The question here is what pressure brings the mean nearest-neighbour distance of NaAlBrN (R3m) to 2.071 Å, to within 0.002 Å. Calculations with PBEsol in VASP answer it. Calculations were possible at 0, 1, 2 and 3 GPa, and at no other settings.

The first calculation, at 1 GPa, gives 2.094 Å. Pressure usually brings the atoms closer together. Given that the value is too high, 3 GPa is the sensible next setting, and it gives 2.072 Å. That meets the target of 2.071 Å within the tolerance. The search is finished.